Tuning the volume per atom of TaNi2 (I4/mmm) by pressure

I need the pressure at which TaNi2 (I4/mmm) has a volume per atom of 12.74 Å³, with a tolerance of 0.03 Å³. To find it I ran PBE calculations in Quantum ESPRESSO at several settings. My runs are limited to 0, 3, 6 and 9 GPa.

Starting point: 6 GPa, with a result of 12.91 Å³. It is known that pressure lowers the volume per atom. The value I have is too high, so I stepped to 9 GPa on the appropriate side and obtained 12.75 Å³. 9 GPa meets the target with 12.75 Å³, so the search ends after two runs.